### Tuning the mean nearest-neighbour distance of Al5CuAg4 (P-6m2) by shear strain between [11-20] and [0001]

Here we look for the shear strain between [11-20] and [0001] at which the mean nearest-neighbour distance of Al5CuAg4 (P-6m2) equals 2.6638 Å, within 0.0020 Å, based on LDA calculations in CP2K. Runs are available only at the following settings: 0, +1.12, +2.25 and +3.38 %.

The search starts at 0 %, which gives 2.6760 Å. A first run at the edge of the range gave too high a value. There is nothing further out to try, so the search moves inward to +2.25 %, which yields 2.6527 Å.

A linear estimate from the last two runs points to about +1.2 %. The run is made at +1.12 %, the nearest available setting, and yields 2.6642 Å. This result is close enough to the target of 2.6638 Å, and the search stops after three runs.